### Finding the pressure at which Rb2S (antifluorite) reaches a target minimum direct gap

The question here is at which pressure the minimum direct gap of Rb2S (antifluorite) reaches 3.927 eV, within 0.060 eV. Calculations with G0W0@LDA in ABINIT are used to answer it. All calculations start from structures relaxed earlier with PBE. Only the settings 0, 1.5, 3 and 6 GPa were available for the runs.

A first run is made at 0 GPa and gives 3.812 eV. Because the opening run already used the outermost setting and came out too low, the search could move in one direction only. The next run used 3 GPa, with the result 4.305 eV. The results at 0 GPa and 3 GPa lie on either side of the target. A run at 1.5 GPa, between them, yields 4.102 eV. Between the neighbouring settings 0 GPa and 1.5 GPa, the results bracket the target of 3.927 eV without either falling inside the tolerance. The search therefore finds no suitable setting. Closest is 0 GPa, which gives 3.812 eV, and a straight line between the two results meets the target at about 0.6 GPa.